We determine the biaxial strain in the (001) plane at which MnFe2 (Fmmm) has a net spin moment per atom of 1.56 μB. The tolerance is 0.01 μB. Calculations use PBEsol as implemented in Quantum ESPRESSO 7.5. Calculations are available only at -4.5, -3, -1.5 and 0 %.

We begin with 0 %, which gives 1.66 μB. At the edge of the available range, the first setting gives a value above the target. The search is thus restricted to one side. Setting -3 % is tried next and yields 1.58 μB. We are moving in the right direction. The step was too small, so we try -4.5 %. The result is 1.55 μB. The search is complete after three runs, as this result lies within the tolerance. The exact value 1.56 μB corresponds to roughly -4.00 %, by interpolation between the runs.